The task was to find which of 13 crystals that contain silver had a minimum direct gap of 1.20 eV, within 0.06 eV. The minimum direct gap was calculated with PBEsol in VASP for one candidate at a time. Before the search began, we collected the formation energy of each candidate from earlier calculations, as shown in the table.

| candidate | structure | formation energy (eV/atom) |
|---|---|---|
| BeAg2SnS4 | I-42m | -0.42 |
| YAgTe2 | P-42_1m | -0.91 |
| AgBO2 | I-42d | -1.48 |
| Li3AgCl4 | R-3m | -1.50 |
| SrAgHS | P4/nmm | -0.83 |
| HfBeAg2S4 | I-42m | -0.75 |
| InAgS2 | I-42d | -0.43 |
| Ag5PS4Cl2 | Amm2 | -0.29 |
| GaAgSnS4 | I-4 | -0.45 |
| CsAg3S2 | C2/m | -0.42 |
| InAg6AuS4 | R-3 | 0.04 |
| AlAgS2 | I-42d | -0.76 |
| InAg3S2 | Ibam | 0.00 |

The choice of the next candidate followed earlier results for crystals that contain silver, in which a higher formation energy was mostly accompanied by a smaller minimum direct gap.

Li3AgCl4 was taken first, and its minimum direct gap came out at 3.35 eV.

Because the last result was too high, Ag5PS4Cl2, with a higher formation energy of -0.29 eV/atom, was calculated next and gave 1.61 eV.

A linear estimate from the last two results placed the target near a formation energy of 0.00 eV/atom. The closest remaining candidate was InAg3S2 (0.00 eV/atom), which gave 0.51 eV.

The search was closed after three runs without a result. Judging by the computed values and the rule used to choose candidates, the wanted formation energy lay between -0.29 eV/atom and 0.00 eV/atom. None of the untried candidates had a formation energy in that interval. Ag5PS4Cl2's value of 1.61 eV was the closest one reached.